### Finding the biaxial strain in the (001) plane at which GeSnO4 (Cmmm) reaches a set volume per atom

The aim is to find the biaxial strain in the (001) plane at which GeSnO4 (Cmmm) has a volume per atom of 10.746 Å³, to within 0.020 Å³. The runs use rigid-ion Morse in LAMMPS 22 Jul 2025. Only the settings -0.75, 0, +0.75 and +1.5 % are available, so the search is limited to these values.

We start at -0.75 % and get 10.530 Å³. So far the result is too low. We know that stretching a crystal usually gives it more volume, so the next run uses 0 %. It gives 10.636 Å³. The linear estimate from the last two runs puts the target near +0.78 %. We run at +0.75 %, the closest setting available, and get 10.745 Å³. This meets the target of 10.746 Å³ within the tolerance. The search is complete.